Which of 10 crystals that contain barium has an elastic constant C12 of 20.37 GPa, within 4.00 GPa? To answer this, candidates are calculated one after another with r2SCAN in the unnamed plane-wave code. Earlier calculations give the following values of formation energy for the candidates.

| candidate | formation energy (eV/atom) |
|---|---|
| Ba2ZrHfO6 (P4/mmm) | -3.6266 |
| Ba2Fe2Se2Cl2O (I4/mmm) | -1.7201 |
| BaHgSe2 (R-3m) | -1.2596 |
| Ba2AlRuO6 (Fm-3m) | -2.5282 |
| Ba2AlOsSe6 (Fm-3m) | -0.9423 |
| Ba2GaOsO6 (Fm-3m) | -2.2484 |
| Ba2SrRuO6 (R-3) | -2.3478 |
| BaHgS2 (R-3m) | -1.3319 |
| BaHgO2 (R-3m) | -1.7780 |
| BaSrAsCl (P4/mmm) | -1.9389 |

The choice was guided by earlier results for crystals that contain barium, among which those with a higher formation energy mostly have a lower elastic constant C12.

1. We start with BaSrAsCl, which gives an elastic constant C12 of 30.18 GPa.
2. The result is above the target, so we choose a crystal with a higher formation energy, namely Ba2Fe2Se2Cl2O (-1.7201 eV/atom). It gives 76.87 GPa.
3. Contrary to the rule of thumb, the result for Ba2Fe2Se2Cl2O is further from the target. This means the formation energy is not all that counts, and another candidate is needed. Since the value is too high, the next candidate is BaHgSe2, with a higher formation energy of -1.2596 eV/atom. Its result is 17.26 GPa.

The search stopped here, since this crystal gives the required value within the tolerance.